The task is to find, among 14 crystals that contain niobium, one whose formation energy equals -1.0167 eV/atom within 0.0900 eV/atom. Each candidate is calculated in turn with GPAW at the r2SCAN level.

Earlier calculations have given the mean nearest-neighbour distance for every candidate. These values are collected below.

| candidate | structure | mean nearest-neighbour distance (Å) |
|---|---|---|
| NbCoIrRu | Pmmm | 2.6743 |
| NbAl3 | I4/mmm | 2.7116 |
| Ba2NbBiO6 | Amm2 | 2.1357 |
| Nb3Sn | Pm-3n | 2.7296 |
| ScNbPb2O6 | Pmm2 | 2.0265 |
| Nb3Pt | Pm-3n | 2.6623 |
| TiNb2Ru3 | P4/mmm | 2.6958 |
| HfNbIr6 | Fm-3m | 2.7734 |
| Nb2CuRu | P4/mmm | 2.7250 |
| NbMoSiC | R3m | 2.2711 |
| TaNbP2 | Imm2 | 2.5328 |
| YNbV5Sn6 | Cmm2 | 2.8116 |
| NbO2 | I4_1/amd | 2.0016 |
| TiTaNbN3 | P3m1 | 2.1558 |

For crystals that contain niobium, a higher formation energy has mostly been found together with a larger mean nearest-neighbour distance in earlier results, and candidates are chosen on this basis.

The search is begun with TiNb2Ru3, for which -0.4389 eV/atom is obtained. Too high a value calls for a smaller mean nearest-neighbour distance, and TaNbP2, with 2.5328 Å, is calculated next, yielding -1.0713 eV/atom. The search is ended here, since this crystal is the one sought. It was found after two runs.